The task is to find, among 9 crystals of space group P6_3/mmc, one with a band gap of 0.76 eV, within 0.10 eV. Candidates are calculated one by one with B3PW91 in PySCF. The geometries come from an earlier relaxation with PBEsol.

Candidates and their known mean atomic mass:

| candidate | mean atomic mass (u) |
|---|---|
| Li3P | 13 |
| Li3Sb | 36 |
| Ge | 73 |
| Li3As | 24 |
| Rb2S | 68 |
| BaAgAs | 107 |
| CsF | 76 |
| BaAgBi | 151 |
| BaAgSb | 122 |

In crystals of space group P6_3/mmc, the band gap is mostly smaller where the mean atomic mass is higher. Earlier results show this, and we use it to choose.

The search begins with Rb2S, whose band gap is 3.52 eV. Since the result is too high, the next candidate has a higher mean atomic mass. This is BaAgSb, with 122 u. Its result: 0.71 eV. BaAgSb reaches the target with 0.71 eV.